Search for the biaxial strain in the (0001) plane that brings the density of GaIn3Te4 (P3m1) to 5.81 g/cm³, within 0.01 g/cm³, using PBE+D3(BJ) calculations in CP2K. Calculations are limited to the settings -3, -2, -1 and 0 %.

Run 1, at 0 %, gives 5.60 g/cm³. -2 % next, because the value is too low and stretching a crystal usually lowers its density. Result: 5.73 g/cm³. Drawing a straight line through the last two points puts the target near -3.2 %. The closest setting on offer is -3 %. Result: 5.82 g/cm³. This is close enough to 5.81 g/cm³, so the search ends here, after three runs.

The table below gives every run, in the order carried out.

```
strain (%),density (g/cm³)
0,5.60
-2,5.73
-3,5.82
```